This search looks for the biaxial strain in the (001) plane that gives Ba2TiPbO6 (Amm2) a band gap of 0.94 eV, allowing 0.04 eV. All runs are done in the unnamed plane-wave code with r2SCAN. For this search, runs are limited to -1.5, 0, +1.5 and +3 %.

Run 1 is made at −1.5 %. Result: 1.20 eV. Because the starting setting lies at the edge of the range and its result is too high, the remaining settings all lie on one side. Of these, 0 % is run next and yields 1.01 eV. The direction was right, the step too short. A run at +1.5 % gives 0.82 eV. Neither 0 % nor +1.5 % reaches the tolerance, although the target of 0.94 eV lies between their results and the two settings are neighbours. The search therefore ends without a match. Closest: 0 %, with 1.01 eV. By linear interpolation, the target would be reached at about +0.6 %.